For FeCo (Amm2), the question is which biaxial strain in the (100) plane gives a volume per atom of 10.96 Å³, within 0.03 Å³. Calculations with PBEsol, run in VASP, are used to answer it. For this question, results exist at -2.4, -1.2, 0, +1.2 and +2.4 % only.

The search starts at 0 %, and the value there is 10.89 Å³. Because stretching a crystal usually gives it more volume, a result that is too low tells us which side to search on. The next run uses +1.2 % and gives 11.05 Å³. Between 0 % and +1.2 %, two adjacent settings, the computed value passes 10.96 Å³, but neither result is within the tolerance. 0 % is the closer one, with 10.89 Å³. Interpolating linearly, the target would be reached at about +0.5 %.